## Locating a crystal of a given elastic constant C11 among crystals that contain copper

Among 9 crystals that contain copper, we look for an elastic constant C11 of 211.1 GPa, within 6.0 GPa, and run EAM in LAMMPS on one candidate at a time. Previous calculations supply the mean nearest-neighbour distance for each candidate, listed here.

```
candidate	structure	mean nearest-neighbour distance (Å)
AlCuWMo	F-43m	2.73
Fe5Cu3	R-3m	2.56
TaAl5CuW	P4/mmm	2.72
CoNiCuPt	P4mm	2.52
TiAlCu	P3m1	2.72
Ta2Cu3Ag	P3m1	2.67
CoCu2Ag	P-6m2	2.57
AlNiCuAg	F-43m	2.65
Co2Ni2CuPd	P3m1	2.51
```

Earlier results for crystals that contain copper show that those with a larger mean nearest-neighbour distance mostly have a lower elastic constant C11. This guides the choice of candidates. The search starts with CoNiCuPt and yields 246.6 GPa. Too high. The next candidate, CoCu2Ag, has a larger mean nearest-neighbour distance (2.57 Å) and yields 165.8 GPa. A linear estimate from the last two results suggests a mean nearest-neighbour distance of about 2.54 Å. Among those left, Fe5Cu3 is nearest, at 2.56 Å. Its result is 207.6 GPa. This crystal is the one the search looks for, so it ends here.